**Searching crystals of space group Pmm2 for a target electronic permittivity**

Target: an electronic permittivity of 10.024, within 0.200. The candidates are 13 crystals of space group Pmm2. Their electronic permittivity is calculated one by one with PBEsol in the unnamed plane-wave code.

The band gap of every candidate is known from earlier calculations. It is listed below.

| candidate | band gap (eV) |
|---|---|
| MgTi2PbO6 | 2.61 |
| BaZr2GeO6 | 3.10 |
| Al2Ga4AsP5 | 1.33 |
| BaZr2SnO6 | 2.78 |
| Al5GaAs6 | 1.32 |
| ZrSn2Pb3O9 | 1.81 |
| ZrHf2Pb3O9 | 2.14 |
| MgCdSeS | 1.58 |
| MgZn5Se6 | 1.39 |
| Sr3ZrSn2O9 | 1.95 |
| SrTi2PbO6 | 2.08 |
| MgZn5S6 | 2.21 |
| BaZr2PbO6 | 3.36 |

Earlier results cover crystals of space group Pmm2. In them, a lower electronic permittivity usually accompanies a larger band gap. That trend guides which candidate comes next. The search starts with BaZr2GeO6. The result is 5.193. The result is too low. Next comes Al5GaAs6, with a smaller band gap of 1.32 eV. Its value is 10.098. This crystal is the one sought. The search ends.